Picking one of the films that contain silicon by its work function

We look for a work function of 4.910 eV, within 0.080 eV, among 11 films that contain silicon. Each candidate is calculated in turn with r2SCAN in VASP 6.6.1. For each candidate, the mean nearest-neighbour distance is already available from earlier work. The table lists them.

<table>
<tr><th>candidate</th><th>crystal structure</th><th>film</th><th>mean nearest-neighbour distance (Å)</th></tr>
<tr><td>YbSi(001)</td><td>Cmcm</td><td>5.8 Å</td><td>2.71</td></tr>
<tr><td>BaSi2(10-11)</td><td>CdI2 type</td><td>11.6 Å</td><td>2.71</td></tr>
<tr><td>CeCu2Si2(100)</td><td>I4/mmm</td><td>6.0 Å</td><td>2.49</td></tr>
<tr><td>NiRu2Si2Ge(110)</td><td>P4/mmm</td><td>6.3 Å</td><td>2.44</td></tr>
<tr><td>Sc2AlSi2(100)</td><td>P4/mbm</td><td>19.6 Å</td><td>2.55</td></tr>
<tr><td>NiSi(010)</td><td>Pmmn</td><td>6.6 Å</td><td>2.29</td></tr>
<tr><td>HfSi(100)</td><td>Pnma</td><td>13.6 Å</td><td>2.55</td></tr>
<tr><td>Co2NiSi6(100)</td><td>I4/mmm</td><td>7.5 Å</td><td>2.29</td></tr>
<tr><td>CoPtSiGe(100)</td><td>Pmn2_1</td><td>3.5 Å</td><td>2.31</td></tr>
<tr><td>Si3Ge2C(11-20)</td><td>P3m1</td><td>5.5 Å</td><td>2.14</td></tr>
<tr><td>NiRuSi2(010)</td><td>Pmn2_1</td><td>10.9 Å</td><td>2.32</td></tr>
</table>

The choice is guided by a trend seen earlier for films that contain silicon. Those with a larger mean nearest-neighbour distance mostly show a smaller work function.

1. The first candidate is Sc2AlSi2(100), with a work function of 3.562 eV.
2. That is below the target, so the next candidate has a smaller mean nearest-neighbour distance: NiSi(010), at 2.29 Å. It gives 4.875 eV.

That matches the target 4.910 eV within the tolerance, and the search ends after two runs.